At which share of Zn replaced by Mn does the density of ZnCdO2 (Cm) reach 5.8 g/cm³, within 0.1 g/cm³? Calculations with PET-OMat-S in UPET answer this. Only 0, 33.3, 66.7 and 100 % are possible as settings for the runs.

The search starts at 100 %. The result is 5.3 g/cm³. The first run used a setting at one end of the range, and its result was too low. Only settings on one side of it remain. The next run uses 66.7 % and gives 5.5 g/cm³. The change was in the right direction but too small. Continuing to 33.3 % gives 5.8 g/cm³. At 33.3 % the 5.8 g/cm³ target is reached, with 5.8 g/cm³. That took three runs.